Setting uniaxial strain along z to obtain a target pressure for Rh (fcc)

For Rh (fcc), the uniaxial strain along z was sought at which the pressure equalled 3.0 GPa to within 0.7 GPa. The runs used LDA in the unnamed code. Calculations could be carried out only at -3, -2.5, -2, -1.5, -1, -0.5, +0.5, +1, +1.5, +2, +2.5 and +3 %.

A first calculation was made at −2 %. The result was 6.8 GPa. Because stretching a crystal lowers the pressure in it, a result that was too high indicated which side to search next. The workflow ran +0.5 % and obtained −1.5 GPa.

Following a straight line through the last two points, the target was expected at about −0.86 %. The next run, at −1 %, gave 3.3 GPa. This met the tolerance, and no further runs were needed. In total, three runs were made.